Si6GeC5 (Pmm2), lattice parameter c. Want 4.5287 Å, within 0.0060 Å. Will scan share of Si replaced by Ga. PBEsol calculations in the unnamed plane-wave code. We can compute at 0, 4.17, 8.33 and 16.67 % and at no other settings.

First calculation at 16.67 % gives 4.6522 Å. Too high at the first run, which sat at the edge of the settings. So we can only go one way. The next run uses 8.33 %. Result: 4.5951 Å. Right direction, not far enough. Next: 0 %. It gives 4.5278 Å. The result is within the tolerance. The search is finished after three runs. Interpolating between runs, exactly 4.5287 Å would come at about 0.11 %.